The question here is which of 11 crystals of three elements reaches a formation energy of -0.55 eV/atom, within 0.10 eV/atom. Candidates are calculated one after the other with PBEsol, using the unnamed code. The table below lists the mean nearest-neighbour distance of each candidate, taken from earlier calculations.

| candidate | mean nearest-neighbour distance (Å) |
|---|---|
| Th4As3P (Im-3m) | 3.10 |
| MgHfSe3 (R-3) | 2.64 |
| ZnSiO3 (Pbcm) | 1.69 |
| HfSiO4 (I4_1md) | 1.81 |
| Al5RhW2 (P4/mmm) | 2.69 |
| AlCuPd2 (P4/mmm) | 2.62 |
| TiNbMo2 (Cmmm) | 2.69 |
| Al2Co3Ag3 (Fmmm) | 2.65 |
| TiSiO4 (I4_1md) | 1.79 |
| NaMgF3 (Cmcm) | 2.05 |
| Ru2SiGe (P4/mmm) | 2.56 |

The choice of candidates is guided by earlier results for crystals of three elements. In these, a larger mean nearest-neighbour distance has mostly come with a higher formation energy.

First, Al5RhW2 is calculated. Its formation energy is -0.11 eV/atom.

That is above the target. The next candidate therefore has a smaller mean nearest-neighbour distance: Ru2SiGe, at 2.56 Å, which gives -0.49 eV/atom.

This is the crystal that was looked for, found after two runs.